On locating a prescribed minimum direct gap among crystals that contain indium

A minimum direct gap of 0.97 eV, within 0.07 eV, is to be found among 11 crystals that contain indium. Calculations with HSE06 in VASP are carried out for one candidate at a time. Prior to these calculations, the structures had been relaxed with r2SCAN.

Values of the mean atomic mass, known beforehand for every candidate, are collected in the following table.

| candidate | structure | mean atomic mass (u) |
|---|---|---|
| GaInAu2S4 | I-42m | 88 |
| AlGa4In3N8 | Pm | 48 |
| AlGaInSb3 | P6_3mc | 96 |
| AlIn5As4P2 | Pmm2 | 80 |
| AlGaIn2Sb3As | Amm2 | 96 |
| InCu2BTe4 | I-4 | 95 |
| AlInSbP | P-4m2 | 74 |
| Cs2InAgBr6 | Fm-3m | 97 |
| AlInP2 | Pmn2_1 | 51 |
| YScIn2N4 | P2/m | 52 |
| AlIn7P8 | P-42m | 67 |

In earlier results for crystals that contain indium, the minimum direct gap mostly falls as the mean atomic mass rises, a higher mean atomic mass going with a smaller minimum direct gap. This trend guides the selection. For the first candidate, AlInP2, the calculation gives 2.29 eV. This result is too high, so a crystal with a higher mean atomic mass is taken next: AlIn5As4P2, with a mean atomic mass of 80 u. It gives 0.99 eV. The target of 0.97 eV is met within the tolerance, and the search among the crystals ends here.